Films that contain sulfur: looking for a chosen minimum direct gap

We look for a crystal with a minimum direct gap of 2.95 eV, give or take 0.07 eV, among 11 films that contain sulfur. The minimum direct gap is computed for one candidate after another, with PBEsol in VASP. Below is the mean nearest-neighbour distance of each candidate, as found in earlier calculations.

<table>
<tr><th>candidate</th><th>crystal structure</th><th>film</th><th>mean nearest-neighbour distance (Å)</th></tr>
<tr><td>GeS(11-20)</td><td>R3m</td><td>7.5 Å</td><td>2.43</td></tr>
<tr><td>KInS2(11-20)</td><td>R-3m</td><td>5.8 Å</td><td>2.65</td></tr>
<tr><td>Zn5TeS4(100)</td><td>I-4m2</td><td>7.8 Å</td><td>2.31</td></tr>
<tr><td>MgZn3Cd2S6(10-10)</td><td>P31m</td><td>11.7 Å</td><td>2.33</td></tr>
<tr><td>Cd4Te2SeS(11-20)</td><td>R3m</td><td>4.4 Å</td><td>2.60</td></tr>
<tr><td>Ga4CdSb4S(11-20)</td><td>R3m</td><td>8.6 Å</td><td>2.55</td></tr>
<tr><td>SnS(110)</td><td>Pnma</td><td>9.4 Å</td><td>2.55</td></tr>
<tr><td>Sr2SO(11-20)</td><td>R-3m</td><td>3.9 Å</td><td>2.43</td></tr>
<tr><td>Zn2SeS(11-20)</td><td>R3m</td><td>3.9 Å</td><td>2.28</td></tr>
<tr><td>Zn4SeS3(11-20)</td><td>P3m1</td><td>3.8 Å</td><td>2.26</td></tr>
<tr><td>Cd5Se2S3(110)</td><td>–</td><td>10 Å, Se at the surface</td><td>2.51</td></tr>
</table>

For films that contain sulfur, earlier calculations suggest that the mean nearest-neighbour distance and the minimum direct gap tend to move in opposite directions: a larger mean nearest-neighbour distance mostly means a smaller minimum direct gap. That guides which candidate to try.

The search begins with GeS(11-20). Its minimum direct gap is 0.98 eV.

Below the target. Zn4SeS3(11-20) has a smaller mean nearest-neighbour distance, 2.26 Å, and gives 2.93 eV.

So this is the one, and no further candidates need checking.